12 crystals that contain arsenic. Looking for an effective electron mass of 0.161 mₑ (within 0.010 mₑ). One calculation per candidate, PBE+D3 in SIESTA.

Each candidate already has a calculated band gap. The values are below.

| candidate | structure | band gap (eV) |
|---|---|---|
| SiGeAs2O | P2_1 | 0.596 |
| Al5As3P2 | R3m | 1.405 |
| Na6AsPS8 | P-4 | 1.431 |
| Al3InSb2As2 | Cmm2 | 0.564 |
| K4ZnAsP | R3m | 0.889 |
| Mg3AsP | Pmm2 | 1.214 |
| AlGa4As5 | I-4 | 0.661 |
| Ge2As2O | Cmc2_1 | 0.452 |
| Al2BAsP2 | I-4m2 | 0.731 |
| CaSbAsO6 | P312 | 2.492 |
| AlGa5As6 | Cm | 0.453 |
| Al3InAs2P2 | R3m | 1.457 |

Among crystals that contain arsenic, earlier results link a larger band gap to a larger effective electron mass in most cases. The choice follows this.

First calculation, AlGa4As5: 0.040 mₑ.

Too low a result points to a larger band gap, and Mg3AsP, at 1.214 eV, is calculated next, yielding 0.156 mₑ.

So this crystal meets the target of 0.161 mₑ. Search finished after two runs.